What we set out to find was the biaxial strain in the (110) plane that brought the volume per atom of GaAs (zinc blende) to 22.4 Å³ within 0.1 Å³, using PET-MAD-S 1.6 calculations in UPET 0.3.1. Only the settings -1.2, 0, +1.2 and +2.4 % are admissible for the calculations.

We opened with a run at +1.2 %. It returned 23.2 Å³. Since stretching a crystal usually gives it more volume, and our value was too high, we went to -1.2 % next. It came out at 22.4 Å³. That was within the tolerance, so we stopped there.